**Searching films with (11-20) faces that contain oxygen for a wanted surface energy**

Which of 9 films with (11-20) faces that contain oxygen has a surface energy of 1.8 J/m², within 0.1 J/m²? We calculate the surface energy with SevenNet-0+D3(BJ) in SevenNet, one candidate at a time.

The table below lists the mean nearest-neighbour distance for every candidate, taken from earlier calculations.

```
candidate,crystal structure,film,mean nearest-neighbour distance (Å)
LiNbO3(11-20),R3c,10.4 Å,1.8980
KBrO3(11-20),R3m,11.8 Å,1.9028
LiBiO3(11-20),R-3c,10.9 Å,1.9591
AlGaO3(11-20),R3c,4.9 Å,1.8401
CaHfO2F2(11-20),R3m,3.7 Å,2.0652
La2SeO2(11-20),P-3m1,4.0 Å,2.3923
InGaZnO4(11-20),R3m,6.7 Å,1.9504
AlInCdO4(11-20),R3m,8.4 Å,1.9801
MgZnO2(11-20),P3m1,8.2 Å,1.9372
```

Earlier results for films with (11-20) faces that contain oxygen show that those with a larger mean nearest-neighbour distance mostly have a lower surface energy. We use this to guide the choice.

Our first calculation is for La2SeO2(11-20). It gives 0.9 J/m². This is too low, so we go to a crystal with a smaller mean nearest-neighbour distance. That is CaHfO2F2(11-20), with 2.0652 Å. Its result is 0.9 J/m². We are below the target. So we look for a smaller mean nearest-neighbour distance. AlGaO3(11-20), at 1.8401 Å, gives 1.8 J/m². It meets the target within the tolerance. We have found our crystal.